### Screening crystals of two elements by Debye temperature

For 11 crystals of two elements, a Debye temperature of 208 K is sought, within 10 K. One candidate at a time is calculated, using r2SCAN in VASP 6.6.1.

Earlier calculations give the following values of volume per atom for the candidates.

| candidate | structure | volume per atom (Å³) |
|---|---|---|
| PtSi | P4/nmm | 14.53 |
| AcLa | P4/mmm | 41.51 |
| MnPt3 | Cu3Au type | 14.96 |
| AlSb | Pa-3 | 27.07 |
| Os7Re | P-6m2 | 14.11 |
| In2Pd | antifluorite | 21.88 |
| NbB2 | P6/mmm | 9.34 |
| AlAs | rock salt | 18.18 |
| ZrPd3 | Cu3Au type | 16.02 |
| SrCl2 | fluorite | 28.50 |
| YHg | CsCl type | 25.44 |

For crystals of two elements, earlier results indicate that a larger volume per atom mostly goes with a lower Debye temperature. The candidates are chosen with this in mind.

The first candidate is PtSi. Its Debye temperature comes out as 357 K. Too high a value is found. Next comes In2Pd, whose volume per atom is larger, at 21.88 Å³. The result is 214 K. With this crystal, the search is complete after two runs.